Which biaxial strain in the (001) plane gives CoSi2 (fluorite) a minimum optical phonon frequency of 294 cm⁻¹? We accept results within 1 cm⁻¹. The calculations use SIESTA with RPBE. Only a fixed set of settings can be used. These are -2, -1, +1 and +2 %.

The first run, at -2 %, gives 312 cm⁻¹. The first setting lies at the end of the range. Its value is too high. So the search continues on the one side that is left, with +1 %. This gives 307 cm⁻¹. This is closer, but still short of the target. The next run is at +2 %, further on. The result is 294 cm⁻¹. That is within the tolerance, so the search stops here.